## The substitution energy of point defects in crystals that contain silicon and the search for a wanted value

Among 9 point defects in crystals that contain silicon, we look for one whose substitution energy comes to 0.91 eV within 0.06 eV, calculating the substitution energy with PET-OMAD-S in UPET 0.3.1 for one candidate after another. Previous calculations have already established the change in volume per atom of the candidates, and these values are listed here.

```
candidate  crystal structure                                                             defect  change in volume (%)
Si3Ge2                  R-3m                                         Bi-doped, cell of 30 atoms                   2.6
SiGe2                   P3m1                                         Ga-doped, cell of 36 atoms                   0.3
Si                      Ia-3                                         Zn-doped, cell of 64 atoms                  -0.3
HfTiSi4                 F222                                         Mo-doped, cell of 36 atoms                  -1.6
Si3Ge                   Pmm2  In-doped, +1% biaxial strain in the (100) plane, cell of 32 atoms                   1.0
Si2Ge3C                 P3m1                                         As-doped, cell of 24 atoms                   0.4
TiSi2                   Cmcm                                         Al-doped, cell of 30 atoms                   0.5
Si5SnC6                 P3m1                                          N-doped, cell of 48 atoms                  -0.3
SiO2                P4_2/mnm                                         Al-doped, cell of 24 atoms                   1.9
```

In earlier results for point defects in crystals that contain silicon, the change in volume per atom and the substitution energy have mostly risen together, so that a larger change in volume per atom points to a higher substitution energy. This serves as a guide for the search.

For the first candidate, Al-doped SiO2, the substitution energy is found to be 1.45 eV.

As the last result is too high, we move to Al-doped TiSi2, whose change in volume per atom is smaller at 0.5 %, and obtain 0.33 eV.

Taking the last two results as lying on a straight line, one expects the target near a change in volume per atom of 1.2 %. We therefore calculate In-doped Si3Ge, whose change in volume per atom of 1.0 % is the closest left, and obtain 0.91 eV.

This meets the target 0.91 eV within the tolerance, and the search among the crystals concludes after three runs.